## Search among crystals that contain lithium for a crystal with a prescribed formation energy

The aim was to identify, among 10 crystals that contain lithium, a crystal whose formation energy equals −1.83 eV/atom to within 0.08 eV/atom. Calculations at the PBEsol level were run with VASP for one candidate at a time.

The table below gives the mean nearest-neighbour distance of each candidate, as obtained in earlier calculations.

```
candidate   structure  mean nearest-neighbour distance (Å)
Li2NbO2         P-3m1                                1.908
Li3PO4          I-42m                                1.706
Li4LaNbN4        P2/m                                2.036
LiAlPI         P6_3mc                                2.417
Li3BrO          Pm-3m                                2.132
Li4Fe4As3P       Amm2                                2.383
Li6ZnCd          R-3m                                2.750
LiAlCuAu        F-43m                                2.607
LiAsO3            R-3                                1.871
LiAlC2O6          R-3                                1.441
```

In earlier results for crystals that contain lithium, candidates with a larger mean nearest-neighbour distance mostly showed a higher formation energy as well. The search is directed accordingly.

Li4Fe4As3P was calculated first, yielding a formation energy of −0.54 eV/atom. Since the last result was too high, a candidate with a smaller mean nearest-neighbour distance was taken. For Li3PO4 (1.706 Å), −2.47 eV/atom was obtained. Drawing a straight line through the previous two results pointed to a mean nearest-neighbour distance of about 1.930 Å. Among those left, Li2NbO2 (1.908 Å) was closest. Its result was −1.82 eV/atom. The target of −1.83 eV/atom is thus met within the tolerance, and the search is concluded after three runs.